At which strain along [001] under uniaxial stress does the minimum direct gap of B2PN (P-4m2) come to 0.807 eV, within 0.008 eV? This is determined from optB88-vdW calculations carried out in SIESTA. Runs can be performed at 0, +1.5, +3 and +4.5 % and at no other settings.

The first run, at 0 %, gives 0.744 eV. The search began at an extreme of the available settings. The value obtained there was too low, which leaves only settings on one side. Of these, +1.5 % is taken next and gives 0.790 eV. Since the last step moved towards the target without reaching it, the setting is advanced further, to +3 %, where the value is 0.829 eV. The target, 0.807 eV, lies between the results for +1.5 % and +3 %, which are neighbouring settings, but neither result is within the tolerance. The closest is +1.5 %, with 0.790 eV. A linear interpolation between the two results reaches the target at about +2.2 %.